# Finding the strain along [1-100] under uniaxial stress that gives Al2GaAs3 (P3m1) the wanted volume per atom

Using LDA in CP2K 2026.2, we search for the strain along [1-100] under uniaxial stress that gives Al2GaAs3 (P3m1) a volume per atom of 22.09 Å³, within 0.02 Å³. Calculations were possible only at -1.6, -0.8, 0, +0.8 and +1.6 %.

The search begins at 0 %, with a result of 22.29 Å³. The value so far is too high. Since stretching a crystal usually gives it more volume, the next setting should lie on the side that corrects this, so we try -1.6 %, which gives 22.10 Å³. The result is within the tolerance, so the search is complete after two runs in total.